Finding the biaxial strain in the (001) plane that gives AlFe3Ni3Sb (Amm2) a target mean nearest-neighbour distance

For AlFe3Ni3Sb (Amm2), we search for the biaxial strain in the (001) plane that gives a mean nearest-neighbour distance of 2.459 Å within 0.002 Å, using PBEsol in VASP 6.6.1. The data set contains runs at -1.5, -0.75, 0, +0.75 and +1.5 % only.

Starting at 0 %, the calculation gives 2.468 Å. The value so far is too high. Since stretching a crystal usually moves its atoms apart, the search moves to −1.5 %, which gives 2.449 Å.

The last two runs, joined by a straight line, point to about −0.71 %. The closest available setting, −0.75 %, gives 2.459 Å. The result is close enough to the target, and no further run is needed.